Finding the strain along [001] under uniaxial stress that gives YAlGaN3 (Cm) a chosen minimum direct gap

At which strain along [001] under uniaxial stress does YAlGaN3 (Cm) reach a minimum direct gap of 2.48 eV, within 0.02 eV? We determine this by PBE calculations with Quantum ESPRESSO 7.5. Keep in mind that calculations are possible at -1.5, -0.75, 0, +0.75 and +1.5 % and at no other settings.

At 0 %, the first calculation gives 2.57 eV.

The result lies above the target. Since one run gives no direction, we probe at −0.75 % and get 2.48 eV. The target is reached within the tolerance after two runs, and the search is complete.